For MnCo (CsCl type), we seek the thickness of a film with (110) faces giving a density of states near the Fermi level of 1.23 states/eV per atom, with a tolerance of 0.01 states/eV per atom, from optB86b-vdW calculations carried out in VASP 6.6.1. The geometries entering these calculations had been relaxed with PBEsol. Calculations are available only at 4, 6, 7.9 and 9.9 Å.

We begin at 9.9 Å, which gives 1.18 states/eV per atom. Starting from an extreme setting, the first run fell short of the target. With one side of the range excluded, 6 Å was chosen next and gave 1.23 states/eV per atom. The result meets the target of 1.23 states/eV per atom within the tolerance, ending the search after two runs.